Which of 13 crystals of space group I-4m2 attains an elastic constant C11 of 196 GPa, within a tolerance of 10 GPa? Candidates are calculated in turn, at the SevenNet-0 level in SevenNet 0.13.0. From earlier work, the formation energy is available for each of the candidates, and is collected in the following table.

| candidate | formation energy (eV/atom) |
|---|---|
| ZrVRuSi2 | -0.72 |
| GaIn4Bi3As2 | -0.06 |
| NbSi2BiO8 | -2.29 |
| Ga5AsP4 | -0.41 |
| InAu2Pd | -0.29 |
| MgZn4O5 | -1.70 |
| GaIn4Sb3As2 | -0.15 |
| Ga2CuPSe2 | -0.47 |
| TiMoC | -0.64 |
| ZrSiGeSnO8 | -2.32 |
| Hf2SiSnO8 | -2.78 |
| HfSi4Ge5 | 0.13 |
| ErMnCoSi2 | -0.74 |

In earlier results for crystals of space group I-4m2, the formation energies and elastic constants C11 have mostly moved in opposite directions, a higher formation energy usually meaning a lower elastic constant C11. The selection follows this pattern.

The calculation for GaIn4Sb3As2, the first candidate, yields 56 GPa.

To raise the result, a candidate with a lower formation energy is needed, and MgZn4O5 (-1.70 eV/atom) is calculated next, giving 197 GPa.

As the value lies within the tolerance of the target, this crystal is the one sought, found after two runs.